**Which of the point defects in crystals that contain gallium has the wanted substitution energy?**

Exercise: which of 10 point defects in crystals that contain gallium has a substitution energy of 6.42 eV, within 0.20 eV? The substitution energy is calculated with MACE-MPA-0+D3(BJ) in MACE 0.3.16, one candidate at a time.

From earlier calculations, each candidate has a known change in volume per atom. The table gives them.

| candidate | crystal structure | defect | change in volume (%) |
|---|---|---|---|
| GaAlSb2 | P-4m2 | Pb-doped, cell of 32 atoms | 1.841 |
| YGaO3 | Pnma | Al-doped, cell of 40 atoms | -0.925 |
| Ca2Ga2O5 | Ima2 | P-doped, cell of 36 atoms | 6.569 |
| Ga4Te3S | Cm | Fe-doped, cell of 32 atoms | 0.025 |
| GaInAs2 | R3m | Zn-doped, cell of 28 atoms | -1.688 |
| AlGa5As2N4 | P3m1 | O-doped, cell of 36 atoms | 1.446 |
| GaIn3P4 | P-43m | Zn-doped, cell of 32 atoms | -0.292 |
| AlGaBiSb | R3m | Ge-doped, cell of 28 atoms | -1.323 |
| AlGaInN3 | Cm | Cd-doped, cell of 36 atoms | 0.272 |
| GaInO3 | R32 | Pb-doped, cell of 40 atoms | 2.871 |

What do earlier results tell us? For point defects in crystals that contain gallium, the substitution energy is mostly higher when the change in volume per atom is larger. We pick candidates with this in mind.

Start with Zn-doped GaInAs2. Its substitution energy is -0.12 eV. The value is below the target. The next candidate should have a larger change in volume per atom. We take Pb-doped GaInO3, whose change in volume per atom is 2.871 %. The result is 2.88 eV. Too low. We move to a larger change in volume per atom and choose P-doped Ca2Ga2O5 (6.569 %). This gives 6.48 eV. The search ends here, since this crystal is the one we looked for.